# Finding the pressure that gives Re (hcp) a set density

The task is to set the pressure so that the density of Re (hcp) is 21.22 g/cm³, give or take 0.05 g/cm³. We use PET-OMAD-S calculations in UPET 0.3.1. The runs are limited to 0, 5, 10 and 15 GPa.

The first result, at 5 GPa, is 21.56 g/cm³. It is known that pressure raises the density. The current value is too high, so the next setting was 0 GPa. This run gave 21.24 g/cm³. This is within the tolerance, and the search is finished.